At which pressure does the mean nearest-neighbour distance of WMo6C7 (P-6m2) reach 2.1749 Å, within 0.0007 Å? Calculations with PBEsol in GPAW answer this. We can compute results at 0, 2, 4 and 6 GPa, and at no other setting.

We start at 2 GPa. The result is 2.1766 Å. A value that is too high calls for a change of setting. Since pressure usually brings the atoms closer together, the change went toward 6 GPa. This gave 2.1693 Å. Since the target lies between the results at 2 GPa and 6 GPa, we choose 4 GPa. This gives 2.1729 Å. Between the neighbouring settings 2 GPa and 4 GPa, the result passes the target of 2.1749 Å. Neither result is within the tolerance. The closest value is 2.1766 Å, from 2 GPa. A straight line between the two points meets the target at about 2.9 GPa.